We search for the thickness of a hydrogen-capped film with (110) faces at which the band gap of SnC (zinc blende) reaches 3.8 eV within 0.1 eV, computing each run with HSE06@PBE in GPAW 26.7.0. A relaxation with PBE precedes these calculations and fixes the structures. Runs are possible only at 3.6, 5.4, 7.2 and 9 Å, and the search therefore stays within this set.

At 9 Å, the first calculation yields 2.5 eV. The first run uses the outermost setting and returns a value that is too low, so every remaining candidate lies on one side of it. The next run uses 7.2 Å and gives 2.9 eV. The value moves toward the target but falls short, so we go further, to 5.4 Å, and obtain 3.1 eV. We keep the direction and extend it to 3.6 Å. The result is 3.8 eV. With this result inside the tolerance around the target of 3.8 eV, the search concludes after four runs.

The following table records each run in the sequence in which it takes place.

| thickness (Å) | band gap (eV) |
|---|---|
| 9 | 2.5 |
| 7.2 | 2.9 |
| 5.4 | 3.1 |
| 3.6 | 3.8 |